### Searching crystals that contain rhenium for a target formation energy

Among 12 crystals that contain rhenium, you look for a formation energy of −0.432 eV/atom, with a tolerance of 0.030 eV/atom. The calculations run one by one in Quantum ESPRESSO with rev-vdW-DF2. For each candidate we already know the mean nearest-neighbour distance from previous calculations, as the table shows.

\begin{tabular}{lrr}
\hline
candidate & structure & mean nearest-neighbour distance (Å) \\
\hline
ReSnSe2S2 & P3m1 & 2.5564 \\
ReMo3Se3S5 & P3m1 & 2.4493 \\
ReMoTe4 & P-6m2 & 2.7263 \\
NbReSe2S2 & P-6m2 & 2.4970 \\
ReMo3Te4S4 & Pm & 2.5343 \\
ReMoS4 & P-6m2 & 2.4068 \\
NbReW2Se8 & Pmm2 & 2.5399 \\
Re2W2Te7Se & Pm & 2.6830 \\
Re2Mo2Se7S & P3m1 & 2.5124 \\
ReW2MoS8 & Pmm2 & 2.4047 \\
ReMoTe4 & Cm & 2.7124 \\
TiReSe4 & P-6m2 & 2.5435 \\
\hline
\end{tabular}

The choice follows a trend from earlier results for crystals that contain rhenium. Where the mean nearest-neighbour distance is larger, the formation energy is mostly higher as well.

The first candidate is NbReSe2S2, and its formation energy comes out as −0.644 eV/atom.

That is too low, so the next candidate has a larger mean nearest-neighbour distance: ReSnSe2S2, with 2.5564 Å. It gives −0.139 eV/atom.

A straight line through the two latest results reaches the target at a mean nearest-neighbour distance of about 2.5219 Å. The best match left is Re2Mo2Se7S (2.5124 Å), and it yields −0.425 eV/atom.

The value is close enough to −0.432 eV/atom, so this crystal is the answer.